At which biaxial strain in the (0001) plane does the birefringence of CaH2O2 (P-3m1) reach -0.0819, within 0.0010? This is answered with LDA calculations in Quantum ESPRESSO. Before these calculations, all structures were relaxed with PBE+D3(BJ). The accessible settings are limited to 0, +1.5, +3 and +4.5 %, and no intermediate values can be run.

The first run, at 0 %, gives -0.0731. With the first run at the end of the available range and its result too high, all remaining candidates lie on one side. +1.5 % is tried next and gives -0.0821. The search is complete, since this value is within the tolerance. For exactly -0.0819, interpolation between runs gives about +1.47 %.